**Finding a target lattice thermal conductivity at 300 K among crystals of three elements**

This section describes a search among 11 crystals of three elements for a lattice thermal conductivity at 300 K of 126.7 W/(m K), allowing 3.0 W/(m K). Candidates are calculated one at a time with PBEsol in VASP. The table below lists the transverse speed of sound of each candidate, as known from earlier calculations.

```
candidate,structure,transverse speed of sound (km/s)
CaClF,P4/nmm,3.09
Al3SbP2,P3m1,3.43
ZnBeS2,R3m,3.61
Ga3InP4,I-42m,3.26
MgZn3Se4,I-42m,2.23
Al3As2P,I-4m2,3.55
ZnTlF3,cubic perovskite,2.03
Zn4Se3O,P-43m,2.29
Ga2InN3,P3m1,3.51
AlGa2N3,P3m1,4.60
Cs2PtS2,Immm,1.68
```

Earlier results for crystals of three elements show that those with a higher transverse speed of sound mostly have a higher lattice thermal conductivity at 300 K. We use this to guide the choice among the candidates.

1. Our first calculation is for ZnTlF3, and the result is 1.8 W/(m K).
2. Since the value is too low, we choose AlGa2N3, which has a higher transverse speed of sound of 4.60 km/s. The calculation yields 128.2 W/(m K).

This is close enough to the target of 126.7 W/(m K), so this is the crystal we set out to find.